## The mean nearest-neighbour distance of crystals of space group Fm-3m: a screening for a specified value

From a set of 13 crystals of space group Fm-3m, a crystal with a mean nearest-neighbour distance of 2.638 Å, within 0.030 Å, is to be found. For this, MACE-MPA-0 calculations in MACE are carried out on one candidate after another. The following table lists the candidates with their previously known mean atomic mass.

| candidate | mean atomic mass (u) |
|---|---|
| CuAg7 | 102.33 |
| Cs2HfCl6 | 73.00 |
| Na3YBr6 | 63.73 |
| TaAlGe2O6 | 44.92 |
| Ba2TaRuO6 | 65.27 |
| Ba2MgMoO6 | 49.09 |
| Ba2FeBiO6 | 63.55 |
| TiSnPb2O6 | 67.70 |
| K2ZrRuO6 | 36.65 |
| K2PtCl6 | 54.00 |
| K3MoBr6 | 69.27 |
| Ba2TiMoO6 | 51.45 |
| Rb2PtBr6 | 93.94 |

The choice of the next candidate is guided by earlier results for crystals of space group Fm-3m, in which a higher mean atomic mass is mostly accompanied by a larger mean nearest-neighbour distance.

The first calculation concerns Na3YBr6. Its mean nearest-neighbour distance comes out at 3.034 Å.

As the value is too high, a candidate with a lower mean atomic mass is selected, namely TaAlGe2O6, with 44.92 u. Its result is 2.067 Å.

A straight line through the last two results puts the target at a mean atomic mass of about 56.03 u. Of the remaining candidates, K2PtCl6 comes closest (54.00 u), and it gives 2.620 Å.

The result matches the target of 2.638 Å within the tolerance, so this crystal is the one sought, found after three runs.